## Matching a target elastic constant C11 within a set of crystals that contain titanium

Among 11 crystals that contain titanium, we look for one with an elastic constant C11 of 492.38 GPa within 9.00 GPa, calculating the elastic constant C11 with r2SCAN in the unnamed code for one candidate at a time. Previous calculations already determine the formation energy for every candidate, which the table summarises.

| candidate | structure | formation energy (eV/atom) |
|---|---|---|
| TiMnRhGe | F-43m | −0.54 |
| HfTiAsC | P4/mmm | −0.49 |
| Ti2Pb2O5 | P4/mmm | −2.24 |
| HfTiC2 | P4/mmm | −1.03 |
| Ti2Al5Mo | P4/mmm | −0.37 |
| Ti2RuMo | P4/mmm | −0.45 |
| TiTaAlRu | P4mm | −0.36 |
| Ti2VC2N | I4mm | −1.19 |
| TiTaW2 | P4/mmm | 0.01 |
| TiMoN | I4_1md | −0.91 |
| TiWC | P3m1 | −0.56 |

Among crystals that contain titanium, a higher formation energy mostly goes with a lower elastic constant C11, according to earlier results. The search uses this to pick the next candidate.

We begin with TiMnRhGe, which gives 377.30 GPa. The value falls short of the target, so we move to Ti2VC2N, whose formation energy of −1.19 eV/atom is lower. It gives 581.90 GPa. The last two results, joined by a straight line, point to a formation energy of about −0.91 eV/atom. Among the candidates left, TiMoN with −0.91 eV/atom is nearest, and its result is 437.25 GPa. A straight line through the last two results crosses the target at a formation energy near −1.02 eV/atom. We therefore calculate HfTiC2, whose formation energy of −1.03 eV/atom is closest, and get 498.04 GPa. The value lies within the tolerance, so this is the crystal in question and no further candidates need checking.